The task is to find the number of layers at which SnS2 (CdI2 type) has an ionisation energy of 6.924 eV, within 0.008 eV, using rev-vdW-DF2 in VASP. The crystal structures come from an earlier relaxation with PBE+D3(BJ). The choice is limited to 1, 2, 3 and 5 layers, since runs are possible only there.

The first result, at 3 layers, is 6.844 eV.

The value is too low. With one run the direction is unknown, so a second is made at 1 layer, giving 6.923 eV. That lies close enough to the target of 6.924 eV, and the search stops here.